The goal is to find the biaxial strain in the (001) plane at which the mean nearest-neighbour distance for ZnTe (zinc blende) comes to 2.6207 Å, within 0.0009 Å. I ran PBEsol calculations in Quantum ESPRESSO 7.5 at several settings. The calculations can only be done at -0.8, 0, +0.8 and +1.6 %. Any answer has to come from that set.

The first run, at 0 %, gives 2.6260 Å.

The current value is too high, and stretching a crystal usually moves its atoms apart. That makes -0.8 % the sensible next step. It gave 2.6203 Å.

Good enough, as it's inside the tolerance, and the search ends there.

Interpolated between the runs, the setting for exactly 2.6207 Å is about -0.744 %.